# Finding the biaxial strain in the (010) plane that gives SrGePbO4 (P2_12_12_1) a chosen volume per atom

Calculations with PBE in VASP 6.6.1 seek the biaxial strain in the (010) plane at which the volume per atom of SrGePbO4 (P2_12_12_1) equals 16.633 Å³, within 0.030 Å³. The possible settings are 0, +0.75, +1.5 and +2.25 %. Values between them were not calculated.

A first calculation at +0.75 % yields 16.465 Å³. So far the value was too low. The search moved to +1.5 % because stretching a crystal usually gives it more volume. This run gave 16.640 Å³. The result lies within the tolerance. No further runs were needed. Interpolating between the runs, exactly 16.633 Å³ corresponds to about +1.470 %.